The question addressed here is at which biaxial strain in the (001) plane the in-plane stress of AlPO4 (I-4) comes to -0.70 GPa within 0.07 GPa. Calculations with r2SCAN in the unnamed code provide the answer. Runs can be carried out at -2, -1, +1 and +2 %, and at no other setting.

A first calculation at +1 % yields 0.34 GPa. It is known that more stretching needs more tensile stress. As the result so far is too high, the search moves to -2 %, where the value is -0.69 GPa. This is within the tolerance, and the search ends after two runs.